# Finding the biaxial strain in the (010) plane that gives CeAlGaCu3 (P2/m) the wanted density

The target is a density of 7.62 g/cm³ for CeAlGaCu3 (P2/m), within 0.02 g/cm³. I varied the biaxial strain in the (010) plane and calculated each setting with LDA in GPAW 26.7.0. Any run would have to use one of -1.2, 0, +1.2 and +2.4 %.

Starting at 0 %, I got 7.74 g/cm³. Right now the value is too high. Since stretching a crystal usually lowers its density, I moved to +2.4 %. The value there is 7.51 g/cm³. Drawing a straight line through the last two points puts the target near +1.3 %. The nearest setting I can use is +1.2 %. It gives 7.62 g/cm³. That is within the tolerance, so the search stops here.